Screening crystals of space group P-3m1 for a set shear modulus

Which of 14 crystals of space group P-3m1 has a shear modulus of 26 GPa, within 3 GPa? We calculate the shear modulus with SevenNet-l3i5 in SevenNet, one candidate at a time.

The table below gives the volume per atom for each candidate, taken from earlier calculations.

```
candidate   volume per atom (Å³)
SrCa2F6                    14.90
Ti3Ni2                     15.61
AlGaAu2O4                  12.04
Ti3NbAl2C2                 14.19
BaSr2Hf3O9                 14.41
ZrAlN2                     10.91
PdRu                       14.80
Zr5TiN6                    11.85
MnNi9Pt2                   11.75
Hf2CrN3                    10.65
CaMg2Bi2                   30.81
ZrVN2                      10.82
AlCo2                      11.51
LuGa2InO6                  12.06
```

Earlier results for crystals of space group P-3m1 show that those with a larger volume per atom mostly have a lower shear modulus. We use this to guide the choice among the candidates.

First up is Zr5TiN6. Its shear modulus is 123 GPa.

The value lies above the target, so we turn to CaMg2Bi2, whose volume per atom of 30.81 Å³ is larger. It comes out at 13 GPa.

The result is below the target. We therefore move to a smaller volume per atom and try Ti3Ni2 (15.61 Å³), which gives 24 GPa.

With that, this crystal meets the target of 26 GPa, and no further candidates need checking.